To find the share of Sr replaced by Ca that brings the lattice parameter a of SrHg (CsCl type) to 5.554 Å (within 0.010 Å), a series of PBEsol calculations was run in GPAW. Only the following settings can be checked: 0, 33.3, 66.7 and 100 %.

At 100 %, the starting point, the result is 5.274 Å. The first run used the setting at one end of the range, and its value came out too low. Only settings on one side remain, so 66.7 % is next. It gives 5.371 Å.

The next setting comes from a straight line through the last two runs, which hits the target at roughly 4 %. Nearest available is 0 %, with 5.556 Å. The result meets the target (5.554 Å) within tolerance. Search complete.

Run log, in chronological order:

\begin{tabular}{lr}
\hline
share replaced (\%) & a (Å) \\
\hline
100 & 5.274 \\
66.7 & 5.371 \\
0 & 5.556 \\
\hline
\end{tabular}